Among 9 crystals of space group P6_3/mmc, we look for one with a density of 7.2 g/cm³ within 0.2 g/cm³, calculating candidates one at a time with PBEsol in VASP.

Each candidate's mean atomic mass, already known, is listed in the table.

```
candidate  mean atomic mass (u)
RuSi                      64.58
LuMg2                     74.53
InAgO2                    63.67
LaCuGe                    91.70
Li2CuP                    27.10
HfCuSn                   120.25
Ti3Ga                     53.33
AgF                       63.43
Mg4ScAlO7                 21.63
```

Since earlier results for crystals of space group P6_3/mmc show that a higher mean atomic mass mostly goes with a higher density, the choice follows this trend.

1. First, Ti3Ga is calculated, giving 5.7 g/cm³.
2. Too low. The next candidate has a higher mean atomic mass: LuMg2, at 74.53 u, gives 5.0 g/cm³.
3. Against the rule of thumb, LuMg2 moved the result away from the target. The mean atomic mass is evidently not the only factor, and the search goes on. Being too low, the result calls for a higher mean atomic mass. LaCuGe, with 91.70 u, gives 7.2 g/cm³.

It is thus the crystal sought, identified after three runs.